Matching a wanted formation energy among crystals that contain titanium

The question is which of 12 crystals that contain titanium has a formation energy of −0.6971 eV/atom, within 0.1000 eV/atom. The formation energy is calculated with PBEsol in SIESTA, for one candidate at a time. Earlier calculations give the mean nearest-neighbour distance for every candidate. They are listed below.

| candidate | structure | mean nearest-neighbour distance (Å) |
|---|---|---|
| La2TiPbO6 | P4/mmm | 2.1578 |
| ZrTiSi2 | Pmmn | 2.6102 |
| Ti2AlCu | P3m1 | 2.6598 |
| Ti3Si3N8 | Pm | 1.7872 |
| TiMn2 | P6_3/mmc | 2.4418 |
| TiMo2SnS8 | C2/m | 2.4197 |
| TiMoN | Pmn2_1 | 2.0570 |
| Hf2TiMoO8 | P2 | 1.9875 |
| HfTiNb2O8 | Cmm2 | 2.0166 |
| Ti2TaCo3 | P4/mmm | 2.5072 |
| Zr2TiSnO8 | C222 | 2.0089 |
| HfTi3O8 | Cm | 1.8763 |

Earlier work on crystals that contain titanium gives a rule. A larger mean nearest-neighbour distance mostly means a higher formation energy. The search follows this rule.

The first candidate is La2TiPbO6. Its formation energy comes out as −2.4689 eV/atom. The result is too low. The next candidate is ZrTiSi2, with a larger mean nearest-neighbour distance of 2.6102 Å. It gives −0.6481 eV/atom. This is the crystal that was looked for. The search ends here.